We look for the biaxial strain in the (0001) plane that gives VAlC2 (P3m1) a volume per atom of 10.176 Å³, within 0.030 Å³. Each run is a PBEsol calculation in VASP 6.6.1. Runs were possible at a fixed set of settings only. These were -2, -1, 0, +1 and +2 %.

At 0 %, the calculation gives 10.453 Å³.

The search tries −2 % next and gets 10.162 Å³. The reason for this choice is simple. The value was too high, and stretching a crystal usually gives it more volume. That is within the tolerance, and the search ends.